### Adjusting the density of ScN (rock salt) by varying the share of Sc replaced by Ga

This section shows how the share of Sc replaced by Ga needed for a density of 4.44 g/cm³ in ScN (rock salt) can be found by calculation. We accept a deviation of 0.10 g/cm³ and use PBEsol in Quantum ESPRESSO. In the present case, a calculation can be run at 0, 25, 50, 75 and 100 % only.

To begin with, we try 25 %, and the result is 5.00 g/cm³. Because the value is too high and one run gives no sense of direction, we make a second run, at 75 %. This gives 6.46 g/cm³. A linear estimate from the last two runs places the target near 6 %. The closest setting we can use is 0 %, and there the result is 4.40 g/cm³. This lies within the tolerance, and we stop the search at this point.